Target: a maximum zone-centre phonon frequency without LO shift of 601.91 cm⁻¹, within 20.00 cm⁻¹, among 12 crystals of space group Immm. Candidates are run one by one with MACE-MPA-0 in MACE.

Earlier calculations give the following mean nearest-neighbour distance for the candidates.

| candidate | mean nearest-neighbour distance (Å) |
|---|---|
| Ta3Mo2C5 | 2.213 |
| ReB4 | 1.889 |
| GaIn2N3 | 2.230 |
| ZrTiGe2S8 | 2.388 |
| Co4Rh | 2.454 |
| ZrHf4N5 | 2.250 |
| Mn3Ga4 | 2.538 |
| WMo3Si8 | 2.610 |
| Eu2MgO3 | 2.313 |
| Ga3RuC4 | 1.821 |
| PtRu2 | 2.677 |
| Ge3SeS2 | 2.732 |

The choice is guided by earlier results for crystals of space group Immm: where the mean nearest-neighbour distance is larger, the maximum zone-centre phonon frequency without LO shift is mostly lower.

Ge3SeS2 is run first and yields 194.42 cm⁻¹.

Too low. Next comes Ta3Mo2C5, with a smaller mean nearest-neighbour distance of 2.213 Å, giving 605.12 cm⁻¹.

This is the crystal that was sought, and the search ends.